Search among crystals of space group R3m that contain selenium for a given minimum direct gap

Which of 9 crystals of space group R3m that contain selenium has a minimum direct gap of 1.22 eV, within 0.04 eV? The minimum direct gap is calculated for one candidate at a time with r2SCAN in VASP. The mean atomic mass of each candidate is already known and is listed below.

| candidate | mean atomic mass (u) |
|---|---|
| NaAsSe2 | 63.96 |
| Mg8Se5S3 | 42.84 |
| Lu3AsSe3 | 119.53 |
| Zn5Se2S3 | 58.10 |
| Mg5Te3Se2 | 66.23 |
| Zn3Cd2Se4S | 76.89 |
| MgZnSe2 | 61.91 |
| BeCd3SeS3 | 65.17 |
| MgZn4SeS4 | 49.30 |

Among crystals of space group R3m that contain selenium, a higher mean atomic mass has mostly gone with a smaller minimum direct gap in earlier results, and the choice is guided by this.

The first candidate is BeCd3SeS3, with a minimum direct gap of 1.97 eV. The value lies above the target, so Zn3Cd2Se4S, whose mean atomic mass of 76.89 u is higher, is calculated next, giving 1.32 eV. With the result above the target, Lu3AsSe3 follows, having a mean atomic mass of 119.53 u, which is higher. Its result is 1.25 eV. The result falls within the tolerance of the target, so this is the crystal being sought.